AlB3N4 (P-43m): strain along [111] under uniaxial stress required for a given density

Calculations with SevenNet-0 in SevenNet were used to find at which strain along [111] under uniaxial stress the density of AlB3N4 (P-43m) came to 3.354 g/cm³, within 0.005 g/cm³. The runs were restricted to the following settings: 0, +1.5, +3 and +4.5 %.

The run at 0 % came first and gave 3.388 g/cm³. +3 % was tried next and gave 3.326 g/cm³. It had been chosen because the value was too high and because stretching a crystal usually lowers its density. From the last two runs, a linear estimate placed the target at roughly +1.6 %. The nearest setting available was +1.5 %, which gave 3.357 g/cm³. With this value inside the tolerance, the search was complete after three runs.